The aim is to find the share of N replaced by C at which the distance to the site's neighbours of Sc2AlN3 (P2/m) reaches 2.2144 Å, within 0.0010 Å. Calculations with SevenNet-l3i5 in SevenNet are used to answer this. Runs can be performed at 0, 4.17, 8.33 and 16.67 %, and at no settings in between.

The search begins at 4.17 %, with a result of 2.1972 Å. This is too low, and a single run does not show which direction to go, so a second run is made at 16.67 %. It gives 2.2147 Å. That value is close enough to the target of 2.2144 Å, and no further runs are needed.